Here we search 9 crystals of the Cu3Au type for a density of 12.64 g/cm³ within 0.40 g/cm³. We run PW91 calculations in SIESTA, one candidate after the other.

Here are the candidates together with their known mean atomic mass.

| candidate | mean atomic mass (u) |
|---|---|
| MnPd3 | 93.55 |
| TaCo3 | 89.44 |
| CuIr3 | 160.05 |
| MnNi3 | 57.75 |
| MnPt3 | 160.04 |
| Mn3Si | 48.22 |
| TaAg3 | 126.14 |
| AgPt3 | 173.28 |
| CaBi3 | 166.75 |

Earlier results for crystals of the Cu3Au type show that those with a higher mean atomic mass mostly have a higher density. We use this to guide the choice.

1. We start with MnNi3. Its density is 8.47 g/cm³.
2. Too low. We therefore choose TaCo3, with a higher mean atomic mass of 89.44 u, and obtain 12.42 g/cm³.

This crystal meets the target of 12.64 g/cm³ within the tolerance, so it is the one we were looking for. The search took two runs.